Sought: the biaxial strain in the (001) plane that gives Sc4InN5 (Immm) a minimum direct gap of 1.330 eV, within 0.010 eV. All runs were made with r2SCAN in VASP. No settings other than -1.5, 0, +1.5 and +3 % were considered in the calculations.

At 0 %, the first run yields 1.217 eV. The value is too low. Since one run does not show which way to go, a second run is made at +1.5 %. It gives 1.285 eV.

A straight line through the last two runs reaches the target at about +2.5 %. The nearest available setting is +3 %, which gives 1.334 eV. The target 1.330 eV is thereby reached within the tolerance, and no further runs were made.